This section searches 14 crystals that contain carbon for one with a mean nearest-neighbour distance of 1.822 Å to within 0.030 Å, calculating the mean nearest-neighbour distance of each candidate in turn with SevenNet-l3i5 in SevenNet.

For all candidates the mean atomic mass is available in advance, as listed below.

<table>
<tr><th>candidate</th><th>mean atomic mass (u)</th></tr>
<tr><td>ZrSi4C5 (R3m)</td><td>26.4</td></tr>
<tr><td>SrAgCO3F (P-6m2)</td><td>39.2</td></tr>
<tr><td>HfSiC2 (P6_3mc)</td><td>57.6</td></tr>
<tr><td>Hf2CN (P-6m2)</td><td>95.7</td></tr>
<tr><td>Ta5CN4 (R-3m)</td><td>97.3</td></tr>
<tr><td>BaB3C5 (Amm2)</td><td>25.5</td></tr>
<tr><td>SiGePbC (R3m)</td><td>80.0</td></tr>
<tr><td>Si4SnC5 (R3m)</td><td>29.1</td></tr>
<tr><td>MgNi3C (Pm-3m)</td><td>42.5</td></tr>
<tr><td>WC (rock salt)</td><td>97.9</td></tr>
<tr><td>GePb2C (P-4m2)</td><td>124.8</td></tr>
<tr><td>Au2BC2 (I4/mmm)</td><td>85.8</td></tr>
<tr><td>SiGe2CN4O2 (P1)</td><td>27.3</td></tr>
<tr><td>Al4CO4 (Cmc2_1)</td><td>20.4</td></tr>
</table>

The selection uses a trend seen in earlier results for crystals that contain carbon: a higher mean atomic mass mostly comes with a larger mean nearest-neighbour distance.

The search begins with GePb2C, for which the calculated mean nearest-neighbour distance is 2.500 Å. The value is above the target. The next candidate, SrAgCO3F, has a lower mean atomic mass (39.2 u) and gives 1.819 Å. This is within the tolerance of the target, so this crystal is the one sought.